Candidates come from a set of 14 films that contain gallium, and HSE06@PBE calculations in GPAW give the ionisation energy of each in turn until one reaches 5.28 eV, within 0.09 eV. Before these calculations, we relax all crystal structures with PBEsol. For each candidate, earlier calculations supply the band gap, shown in the table that follows.

```
candidate        crystal structure    film  band gap (eV)
GaBSO2(010)                   Ima2   9.0 Å          2.178
AlGaIn2P4(010)                  Cm   8.0 Å          2.399
GaIn4AsP4(010)                  Cm   4.1 Å          2.308
GaAs(110)              zinc blende  10.0 Å          1.311
GaInO3(10-10)             P6_3/mmc   5.8 Å          2.874
AlGaO3(11-20)                  R-3   4.9 Å          3.809
Al2GaN3(010)                  Imm2   4.7 Å          2.719
AlGa2N3(11-20)                P3m1   7.9 Å          3.010
Al2GaAs3(11-20)               P3m1   4.0 Å          2.468
LiGaO2(11-20)                 R-3m   7.3 Å          4.115
GaP(10-10)                wurtzite  10.0 Å          2.133
Al2GaAs2P(100)                Imm2   9.9 Å          1.420
Ga2InP3(11-20)                P3m1   3.9 Å          2.542
GaAlSb2(11-20)                 R3m  13.0 Å          1.086
```

Earlier results for films that contain gallium show that those with a larger band gap mostly have a higher ionisation energy. This guides the choice of the next candidate.

We start with Ga2InP3(11-20), which gives 5.96 eV. To bring the result down toward the target, we choose a smaller band gap: GaP(10-10) with 2.133 eV, giving 5.66 eV. Joining the last two results by a straight line gives a band gap of roughly 1.615 eV. We take Al2GaAs2P(100) (1.420 eV), the nearest candidate left, and obtain 5.69 eV. The result for Al2GaAs2P(100) increases the distance to the target, against expectation from its band gap. The search proceeds with other candidates. To bring the result down toward the target, we choose a smaller band gap: GaAlSb2(11-20) with 1.086 eV, giving 4.92 eV. From a straight line through the two latest points, the target lies at a band gap of about 1.242 eV. Among the rest, GaAs(110) with 1.311 eV is closest. It returns 5.27 eV. This crystal is the one the search looks for, so the search ends here.